**Finding the pressure that gave Sc (hcp) a set density**

The question was at which pressure the density of Sc (hcp) came to 3.38 g/cm³, within 0.02 g/cm³. This was answered by PBEsol calculations in Quantum ESPRESSO. Only the settings 0, 2, 4 and 6 GPa were available for runs.

A first calculation at 2 GPa gave 3.27 g/cm³. The value so far was too low. Since pressure raises the density, the next run used 6 GPa, on the side this pointed to, and gave 3.47 g/cm³. The last two results, joined by a straight line, put the target near 4.2 GPa. The next run was at 4 GPa, the closest available, and gave 3.37 g/cm³. The result lay within the tolerance, so the search stopped there.